Searching among crystals that contain cadmium for a chosen maximum zone-centre phonon frequency without LO shift

Which of 14 crystals that contain cadmium reaches a maximum zone-centre phonon frequency without LO shift of 434 cm⁻¹, within 20 cm⁻¹? To answer this, I computed the maximum zone-centre phonon frequency without LO shift of one candidate at a time with PBEsol in VASP 6.6.1. From earlier calculations, I compiled the mean nearest-neighbour distance of all candidates, as listed below.

| candidate | structure | mean nearest-neighbour distance (Å) |
|---|---|---|
| CaCdPt2 | Heusler | 2.875 |
| Mg2Zn2CdO5 | Imm2 | 1.997 |
| Cd3HgTe4 | P3m1 | 2.813 |
| RbCdI3 | P6_3mc | 3.186 |
| MgCd3Se2S2 | R3m | 2.547 |
| CdCN2 | R-3m | 1.517 |
| Al4CdAs4S | R3m | 2.432 |
| NaCd3 | Cu3Au type | 3.146 |
| Be3CdSeS3 | P3m1 | 2.142 |
| MnCdCoSi | P4mm | 2.451 |
| MgCd2Te3 | P3m1 | 2.800 |
| CdPbTeS | R3m | 2.877 |
| Al2CdCu | P-3m1 | 2.499 |
| Li2MgCd | F-43m | 2.900 |

I chose candidates using a trend seen in earlier results for crystals that contain cadmium: those with a larger mean nearest-neighbour distance mostly have a lower maximum zone-centre phonon frequency without LO shift.

The search opened with MgCd3Se2S2, which yielded 313 cm⁻¹. With the result too low, I selected Al4CdAs4S, which has a smaller mean nearest-neighbour distance of 2.432 Å. It yielded 446 cm⁻¹. This agrees with 434 cm⁻¹ within the tolerance, so no further candidates needed to be examined.